What biaxial strain in the (001) plane puts the minimum optical phonon frequency of TiSiO4 (Cmmm) at 125.80 cm⁻¹? Within 3.00 cm⁻¹ is good enough. We try settings one by one with PBEsol in VASP. The choices are -1.5, -0.75, 0 and +0.75 %. Those are the only settings we can run.

At -0.75 %, the result is 110.32 cm⁻¹. That's our starting point.

We're below the target. Which way to move? One run can't say. So we try 0 %, and get 90.71 cm⁻¹.

Put a straight line through those two points. The target sits at roughly -1.34 %. We run -1.5 %, the nearest setting, and get 125.28 cm⁻¹.

125.28 cm⁻¹ at -1.5 %. That's close enough to 125.80 cm⁻¹, and we stop after three runs.

To sum up, here are all the runs in the order we made them.

```
strain (%)  min. optical phonon at Γ (cm⁻¹)
-0.75                                110.32
0                                     90.71
-1.5                                 125.28
```